A target electron affinity among films with (11-20) faces

We look among 9 films with (11-20) faces for one whose electron affinity is 4.13 eV, to within 0.04 eV. Each candidate is calculated separately with PBE+D3 in CP2K 2026.2.

The table lists the band gap of every candidate, taken from earlier calculations.

```
candidate	crystal structure	film	band gap (eV)
Ga2In2AsPN2(11-20)	–	8 Å, P at the surface	0.595
Si2GeSnC2(11-20)	P3m1	3.5 Å	0.532
SiGeSn2(11-20)	R3m	4.3 Å, H-capped	1.706
Ga2In2SbAsN2(11-20)	–	8 Å, Sb at the surface	0.433
HgCdTe2(11-20)	P3m1	11.5 Å	0.959
BaGeF6(11-20)	R-3m	11.2 Å	5.386
Zn3SeS2(11-20)	P3m1	5.8 Å	2.295
Ga2AsN(11-20)	R3m	7.3 Å	0.498
GaInSbP(11-20)	R3m	4.2 Å	1.368
```

For films with (11-20) faces, earlier results point one way: a larger band gap mostly comes with a smaller electron affinity. The choice of candidate follows this.

The first run, for Ga2In2SbAsN2(11-20), gives 4.40 eV. Too high, so we go to a larger band gap: GaInSbP(11-20) (1.368 eV), which gives 3.76 eV. On a straight line through the last two points, the target needs a band gap of roughly 0.827 eV. Nearest among those left: HgCdTe2(11-20), at 0.959 eV. It gives 4.13 eV. This crystal meets the condition, and the search ends here.